Which of 12 films with (10-10) faces has a surface energy of 2.563 J/m², within 0.060 J/m²? The surface energy is calculated for one candidate at a time, with EAM in LAMMPS 22 Jul 2025.

The following table shows the mean nearest-neighbour distance for each candidate, taken from earlier calculations.

```json
[
  {"candidate": "AlAg(10-10)", "crystal structure": "R-3m", "film": "4.2 Å", "mean nearest-neighbour distance (Å)": 2.770},
  {"candidate": "W2Mo(10-10)", "crystal structure": "P-3m1", "film": "7.7 Å", "mean nearest-neighbour distance (Å)": 2.668},
  {"candidate": "Mg5Au(10-10)", "crystal structure": "R32", "film": "4.6 Å", "mean nearest-neighbour distance (Å)": 2.962},
  {"candidate": "WMo2(10-10)", "crystal structure": "CdI2 type", "film": "15.4 Å", "mean nearest-neighbour distance (Å)": 2.700},
  {"candidate": "AuPd(10-10)", "crystal structure": "R-3m", "film": "5.7 Å", "mean nearest-neighbour distance (Å)": 2.711},
  {"candidate": "Re(10-10)", "crystal structure": "hcp", "film": "11.9 Å", "mean nearest-neighbour distance (Å)": 2.715},
  {"candidate": "NiCu2Ag(10-10)", "crystal structure": "P-3m1", "film": "9.2 Å", "mean nearest-neighbour distance (Å)": 2.536},
  {"candidate": "Fe3Co3NiPd2(10-10)", "crystal structure": "P31m", "film": "15.4 Å", "mean nearest-neighbour distance (Å)": 2.499},
  {"candidate": "Ag2Au7(10-10)", "crystal structure": "P-31m", "film": "8.6 Å", "mean nearest-neighbour distance (Å)": 2.748},
  {"candidate": "Al2Co(10-10)", "crystal structure": "P-3m1", "film": "4.8 Å", "mean nearest-neighbour distance (Å)": 2.493},
  {"candidate": "Ni2Cu7(10-10)", "crystal structure": "P-31m", "film": "3.7 Å", "mean nearest-neighbour distance (Å)": 2.492},
  {"candidate": "CoAg(10-10)", "crystal structure": "R-3m", "film": "5.4 Å", "mean nearest-neighbour distance (Å)": 2.554}
]
```

The search was guided by earlier results for films with (10-10) faces. In these, the surface energy is mostly lower where the mean nearest-neighbour distance is larger. The first calculation, for Al2Co(10-10), gives 2.052 J/m². The result is below the target. So the next candidate has a smaller mean nearest-neighbour distance: Ni2Cu7(10-10), at 2.492 Å. It gives 2.505 J/m². This crystal is therefore the one sought.